Among 11 crystals that contain aluminium, one with an effective hole mass of 0.564 mₑ (tolerance 0.010 mₑ) is sought. The effective hole mass is calculated candidate by candidate using PBE in PySCF 2.15.1. These calculations start from structures that had already been relaxed with PBEsol.

The band gap of each candidate, known from earlier calculations, is listed below.

```
candidate	structure	band gap (eV)
Sc2AlGaN4	P3m1	2.608
Al4AsP3	Amm2	1.399
Al5AsP4	I-4	1.604
Al3SbAs2	Cmc2_1	1.470
Al2CuAgSe4	I-4	1.021
Al3SbAsP	P3m1	0.556
Ga3AlN4	Pm	2.416
Al8As7P	Pmm2	1.550
Al6As5P	P3m1	1.522
Al2SbAs	P-4m2	0.831
AlInAsP	Pmm2	1.093
```

The choice is guided by earlier results for crystals that contain aluminium: in these, the effective hole mass is mostly larger where the band gap is larger.

1. First, Al8As7P is calculated: 0.252 mₑ.
2. Too low, so Al5AsP4 is chosen next for its larger band gap of 1.604 eV. Its result is 0.333 mₑ.
3. The value is below the target. The next candidate has a larger band gap: Ga3AlN4, at 2.416 eV, which gives 0.565 mₑ.

With this result the crystal sought has been found, and the search ends.